Sifting through zinc-doped crystals in pursuit of a given substitution energy

The task is to find, among 9 zinc-doped crystals, one with a substitution energy of 5.2 eV, give or take 0.2 eV. Candidates are calculated one by one with MACE-MPA-0+D3(BJ) in MACE. The table that follows sets out the change in volume per atom for each candidate, taken from earlier calculations.

```
candidate   crystal structure                                                                defect  change in volume (%)
AlAgO2                 Pna2_1                                            Zn-doped, cell of 32 atoms                  0.75
NaLi4F5                I4/mmm                                            Zn-doped, cell of 50 atoms                  0.35
Al2O3                    R-3c                                            Zn-doped, cell of 40 atoms                  1.61
InP                     I-4m2     Zn-doped, +2% biaxial strain in the (001) plane, cell of 32 atoms                 −1.31
AlGa2In3P6                 Cm                                            Zn-doped, cell of 36 atoms                 −0.23
RbAlF4                 P4/mbm                                            Zn-doped, cell of 24 atoms                  3.82
GaInAs2                   R3m                                            Zn-doped, cell of 28 atoms                 −1.69
GaSe                 P6_3/mmc  Zn-doped, −0.8% biaxial strain in the (0001) plane, cell of 32 atoms                  0.15
CuInS2               P6_3/mmc                                            Zn-doped, cell of 32 atoms                  0.25
```

Among zinc-doped crystals, a larger change in volume per atom has usually gone hand in hand with a higher substitution energy. That pattern steers the search.

For Zn-doped GaSe, the first crystal calculated, the substitution energy is 0.6 eV.

To bring the value up, the next choice has a larger change in volume per atom: Zn-doped RbAlF4, at 3.82 %, giving 7.4 eV.

That is too high, so the next candidate should have a smaller change in volume per atom: Zn-doped Al2O3, with 1.61 %. It gives 5.2 eV.

This crystal is the one the search set out to find.